The task is to find the pressure that brings the mean nearest-neighbour distance of SnGeSiC (P3m1) to 2.0876 Å. A deviation of up to 0.0010 Å is accepted. We use PBEsol in VASP 6.6.1. The calculations can be done at 0, 4, 8, 12 and 16 GPa only.

We start at 0 GPa. The result is 2.1257 Å. A value that is too high calls for a change of setting. Since pressure usually brings the atoms closer together, the change went toward 8 GPa. This gave 2.0880 Å. This meets the target of 2.0876 Å within the tolerance. The search ends after two runs.